Bulk modulus of crystals that contain copper: locating a target value

Which of the 14 crystals that contain copper has a bulk modulus of 135 GPa, within 4 GPa, is found by calculating candidates in turn with PET-OMAD-S in UPET 0.3.1.

From earlier calculations, the formation energy of every candidate is known. The values are:

```
candidate           formation energy (eV/atom)
CdCu2SnSe4 (Ama2)                      -0.2790
CuAu2Sn3 (Cmc2_1)                      -0.1543
Al2CuAgS4 (I-42m)                      -0.7705
SrCu2SiS4 (I-42m)                      -0.9239
Zn3Cu7Au2 (P321)                       -0.0580
TiNbCu6 (Pmm2)                         -0.0208
ZnCu2PbS4 (Pmn2_1)                     -0.3806
ZnCuSe2 (R3m)                          -0.3499
CuAu2Sn3 (P-3m1)                       -0.1686
SrCuPdGe2 (I-4m2)                      -0.5659
CuIr (P4/nmm)                           0.0461
InCuAu2 (P3m1)                          0.0573
CuAsS2 (P3m1)                          -0.1676
Cu3Sn (Cu3Au type)                      0.0131
```

In earlier results for crystals that contain copper, the formation energy and the bulk modulus mostly rise together: a higher formation energy, a higher bulk modulus. This trend guides the search among the candidates.

First candidate: TiNbCu6, with 155 GPa. To lower the result, CuAu2Sn3 (Cmc2_1) is taken next, with a lower formation energy of -0.1543 eV/atom. It gives 83 GPa. Linear estimate: formation energy about -0.0579 eV/atom. Nearest remaining candidate: Zn3Cu7Au2, -0.0580 eV/atom. Result: 137 GPa. This crystal meets the target 135 GPa within the tolerance, so it is the one sought. The search ends after three runs.